The question is which pressure gives GaInN2 (R-3m) a minimum direct gap of 0.702 eV, allowing 0.020 eV. It is settled by PBEsol calculations in VASP. Runs exist for 0, 4, 8 and 16 GPa only.

Starting at 0 GPa yields 0.609 eV. Too low a value at the very first setting, which lies at one end of the range, leaves settings on one side only. Of these, 8 GPa is tried next and gives 0.794 eV. Drawing a straight line through the two latest results puts the target near 4.0 GPa. At 4 GPa, the nearest setting, the result is 0.705 eV. With that, the result lies within the tolerance, and the search stops after three runs.